### Strain along [0001] under uniaxial stress needed to reach a target mean nearest-neighbour distance in SiGe (P3m1)

We look for the strain along [0001] under uniaxial stress at which the mean nearest-neighbour distance of SiGe (P3m1) equals 2.397 Å, allowing a tolerance of 0.001 Å. The answer comes from calculations with PBEsol in GPAW 26.7.0. The runs were limited to -0.75, 0, +0.75 and +1.5 %, and any answer has to be chosen from among these settings.

We begin at 0 %, where the calculation gives 2.393 Å.

The value so far is too low. Since stretching a crystal usually moves its atoms apart, the next setting to try is +0.75 %, which gives 2.398 Å.

This meets the target within the tolerance, and the search stops after two runs.

An interpolation between the runs puts the exact value of 2.397 Å at about +0.600 %.